Pressure as a means of setting the volume per atom of ZnSbAsO (P4/nmm)

For ZnSbAsO (P4/nmm), we seek the pressure that yields a volume per atom of 15.68 Å³ to within 0.09 Å³, by means of PBEsol calculations in VASP 6.6.1. No settings other than 0, 3, 6 and 12 GPa were included in the calculations.

Starting at 0 GPa, we obtain 16.70 Å³. The present value is too high. Because pressure lowers the volume per atom, the appropriate next setting is 3 GPa, and this yields 16.12 Å³. A linear estimate from the two latest runs gives approximately 5.3 GPa. Running at the nearest available setting, 6 GPa, yields 15.65 Å³. As this matches 15.68 Å³ within the tolerance, the procedure is complete after three runs.